This section determines the strain along [0001] under uniaxial stress for which Sb2TeSe2 (R-3m) has a volume per atom of 28.61 Å³, with a tolerance of 0.04 Å³. The calculations were done with the unnamed plane-wave code at the r2SCAN+D3(BJ) level. Permitted settings for the runs: -2, -1, 0, +1 and +2 %.

At 0 %, the calculated value is 28.79 Å³.
So far the value is too high. It is known that stretching a crystal usually gives it more volume. The next setting is therefore −2 %, which gives 28.44 Å³.
A straight line through the last two runs reaches the target at about −1.0 %. The nearest available setting is −1 %, which gives 28.61 Å³.
The deviation from the target is within the tolerance, which ends the search.